Which of 11 crystals of space group C2/m that contain oxygen has a longitudinal speed of sound of 7.78 km/s, within 0.10 km/s? We calculate the longitudinal speed of sound with PBEsol in VASP, one candidate at a time.

For each candidate, the mean nearest-neighbour distance is known from earlier calculations, as shown in the table.

| candidate | mean nearest-neighbour distance (Å) |
|---|---|
| Na3In2CoO6 | 2.10 |
| In2Cu3RhO6 | 1.90 |
| Ga2Si2O7 | 1.69 |
| Ba2Ag2O3 | 2.14 |
| Ba2Nb2O7 | 1.99 |
| Na3InCo2O6 | 2.05 |
| Ba2Bi2Se3O2 | 2.49 |
| LaGa2Ag3O6 | 2.06 |
| Na2LiRh3O6 | 2.11 |
| Al2InCu3O6 | 1.88 |
| YAl2Cu3O6 | 1.89 |

For crystals of space group C2/m that contain oxygen, a larger mean nearest-neighbour distance mostly goes with a lower longitudinal speed of sound, according to earlier results. This helps us decide which candidate to try.

We start with Na3InCo2O6. Its longitudinal speed of sound is 6.47 km/s. We need a higher result, which points to a smaller mean nearest-neighbour distance. Al2InCu3O6, with 1.88 Å, gives 6.63 km/s. The result is below the target. We therefore pick a crystal with a smaller mean nearest-neighbour distance, Ga2Si2O7 (1.69 Å), and get 7.73 km/s. This is within the tolerance, so this crystal is the one we were looking for.